**Tuning the minimum direct gap of Y2ZnO4 (R3m) by biaxial strain in the (11-20) plane**

Calculations with PBE in Quantum ESPRESSO are used to find the biaxial strain in the (11-20) plane that brings the minimum direct gap of Y2ZnO4 (R3m) to 2.412 eV, within 0.007 eV. Calculations can be done at -4.5, -3, -1.5 and 0 % and at no other setting.

A first calculation at 0 % yields 2.330 eV. A value that is too low at the outermost setting leaves a single direction open. The search therefore continues with -1.5 % and obtains 2.414 eV. With this value the target of 2.412 eV is met, and no further run is needed. Between the runs, an interpolation gives about -1.46 % as the setting for exactly 2.412 eV.